### Matching a required formation energy within crystals that contain gallium

The task in this entry is to find, among 11 crystals that contain gallium, one whose formation energy is −0.41 eV/atom within 0.08 eV/atom. Each candidate is calculated separately with PBE+U in VASP.

The table below gives the known mean atomic mass of all candidates.

\begin{tabular}{lrr}
\hline
candidate & structure & mean atomic mass (u) \\
\hline
EuZn2GaGe & P4/nmm & 85 \\
K2Mn3GaO8 & C2/m & 31 \\
Gd2ErGa8Ni3 & Immm & 87 \\
EuAl4Ga2Pt6 & Immm & 121 \\
Li2EuGaF7 & Imma & 34 \\
Mn2CrGaO5 & P6\_3/mmc & 35 \\
CrGaPb2O5 & Ima2 & 68 \\
AlGaNiO4 & Imma & 31 \\
Li2MnGaO4 & C2 & 25 \\
Pr2GdGa12 & Immm & 85 \\
Gd3Ga2Co6 & Im-3m & 88 \\
\hline
\end{tabular}

I choose candidates with the help of earlier results for crystals that contain gallium: in these, the mean atomic mass and the formation energy mostly rise together, so a higher mean atomic mass points to a higher formation energy.

Beginning with Gd3Ga2Co6, I get −0.28 eV/atom. That is too high, so I turn to a crystal with a lower mean atomic mass: EuZn2GaGe, whose mean atomic mass is 85 u. It gives −0.41 eV/atom. So this is the crystal the search was meant to find.